We are looking for a crystal among 10 crystals that contain lead whose elastic constant C11 is 339.53 GPa, to within 5.00 GPa. Each candidate is calculated with PET-OMat-S in UPET, one after the other.

Earlier calculations already give the formation energy for every candidate. These values are collected here.

```
candidate,formation energy (eV/atom)
PtPb2 (I4/mcm),-0.15
HgPbBi2 (P4/mmm),0.10
CoCu2PbSe4 (I-42m),-0.20
CdCu2Pb (Heusler),0.23
Zn2PbAsP (P4mm),-0.04
SiGe2Pb (P-4m2),0.22
HgPb2Te2Se (I4/mmm),-0.27
Ru4SiPb3 (R3),0.36
Li2CuPb (F-43m),-0.21
Si2Ge2PbC5 (R3m),0.48
```

For crystals that contain lead, previous results suggest that the formation energy and the elastic constant C11 tend to rise together: a higher formation energy mostly means a higher elastic constant C11. The search makes use of this. We started with SiGe2Pb, which gives 82.54 GPa. Since the value is too low, we picked Si2Ge2PbC5, which has a higher formation energy of 0.48 eV/atom. The result is 339.85 GPa. Si2Ge2PbC5 gives 339.85 GPa, which meets the target, so the search is complete after two runs.